The target is a band gap of 4.1 eV, with a tolerance of 0.2 eV. The candidates are 14 crystals of two elements. The band gap comes from PBE+D3(BJ) calculations in CP2K 2026.2, one crystal at a time. The crystal structures had been relaxed with PBEsol before these calculations. For all candidates, the mean atomic mass is known in advance. It is listed here.

\begin{tabular}{lrr}
\hline
candidate & structure & mean atomic mass (u) \\
\hline
InAu & CsCl type & 156 \\
Zn3Ag & Imm2 & 76 \\
SnO2 & P6\_3/mmc & 50 \\
AlAg & R-3m & 67 \\
KCl & rock salt & 37 \\
Ga2O3 & C2/m & 37 \\
Bi2O3 & Pccn & 93 \\
Ca3Sb2 & P-3m1 & 73 \\
AlN & wurtzite & 20 \\
BaO2 & I4/mmm & 56 \\
ZnO & zinc blende & 41 \\
ZnSe & wurtzite & 72 \\
Ge3N4 & I-43d & 39 \\
Lu2O3 & P-3m1 & 80 \\
\hline
\end{tabular}

The choice is guided by earlier results for crystals of two elements. In these, a higher mean atomic mass mostly comes with a smaller band gap. Starting with SnO2 gives 1.6 eV. This is too low. A crystal with a lower mean atomic mass is next: AlN, with 20 u. It gives 4.2 eV. AlN gives 4.2 eV, which matches 4.1 eV within the tolerance. The search used two runs.